**HfN (rock salt): the pressure required for a prescribed change in volume per atom**

Calculations at the PBE level in SIESTA 5.4.2 were used to locate the pressure at which HfN (rock salt) attains a change in volume per atom of -1.549 %, to within 0.100 %. Runs can be carried out only at 2, 4, 6 and 8 GPa, with no intermediate settings.

Starting at 8 GPa, we obtain -2.805 %. With the first run placed at one end of the range of settings and its result too low, all remaining candidates lie on a single side. Among them, 6 GPa comes next, and it gives -2.185 %. From a straight line through the last two points, the target should lie at roughly 3.9 GPa. The run at 4 GPa, the nearest setting available, yields -1.500 %. Since this is within the tolerance, the search is complete after three runs.

All runs described above are summarised below, listed in the sequence in which they were performed.

<table>
<tr><th>pressure (GPa)</th><th>change in volume (%)</th></tr>
<tr><td>8</td><td>-2.805</td></tr>
<tr><td>6</td><td>-2.185</td></tr>
<tr><td>4</td><td>-1.500</td></tr>
</table>